Finding the biaxial strain in the (100) plane at which YSi (Cmcm) reaches a target density of states near the Fermi level

We look for the biaxial strain in the (100) plane that brings the density of states near the Fermi level of YSi (Cmcm) to 0.519 states/eV per atom (tolerance 0.003 states/eV per atom), calculating with LDA in FLEUR. Before the calculations, each structure was relaxed with PBE. The choice is limited to -2.4, -1.2, 0, +1.2 and +2.4 %. Settings in between can't be run.

The search begins at +1.2 %, with a result of 0.572 states/eV per atom. That is too high. One run alone does not tell which way to go, so the next is at +2.4 %. It gives 0.604 states/eV per atom. A linear estimate from the last two points puts the target near -0.8 %. We run the closest available setting, -1.2 %, and get 0.528 states/eV per atom. Closer, but not there yet. We continue to -2.4 % and get 0.514 states/eV per atom. Between -2.4 % and -1.2 % there are no other settings, and the target of 0.519 states/eV per atom lies between their results. Neither result is within the tolerance, so no setting fits. The best we have is -2.4 %, giving 0.514 states/eV per atom. A linear estimate places the target near -2.0 %.